Among 12 crystals that contain scandium, one is wanted with a formation energy of -3.2625 eV/atom, give or take 0.1000 eV/atom. The formation energy comes from PBEsol calculations in the unnamed code, run for one candidate at a time.

Here are the candidates together with their mean nearest-neighbour distance, as found in earlier calculations.

| candidate | mean nearest-neighbour distance (Å) |
|---|---|
| ScZrN2 (R-3m) | 2.25 |
| Sc2Ga2SbN5 (I-4m2) | 2.05 |
| KScHf2O6 (I-42m) | 2.14 |
| Ba4ScTa2SbO12 (P4/mmm) | 2.18 |
| LuScMn4O8 (C2/m) | 1.99 |
| LuScNb2O8 (I-4m2) | 1.89 |
| Sr2ScNbO6 (C2/c) | 2.11 |
| Sc2AlBP4 (Cm) | 2.21 |
| LaScAl2O6 (R32) | 1.96 |
| ScInCu (P6_3/mmc) | 2.74 |
| LiSc2Rh (Heusler) | 2.81 |
| Sc2AlGa4InO12 (P1) | 1.88 |

For crystals that contain scandium, earlier results point to a simple pattern: the mean nearest-neighbour distance and the formation energy tend to rise together. A larger mean nearest-neighbour distance mostly means a higher formation energy, and the choice follows from that. The search starts with ScZrN2, which gives -2.0447 eV/atom. That is above the target. Next comes LaScAl2O6, with a smaller mean nearest-neighbour distance of 1.96 Å, and it gives -3.2833 eV/atom. The result falls within the tolerance, so this crystal is the answer and no more candidates need checking.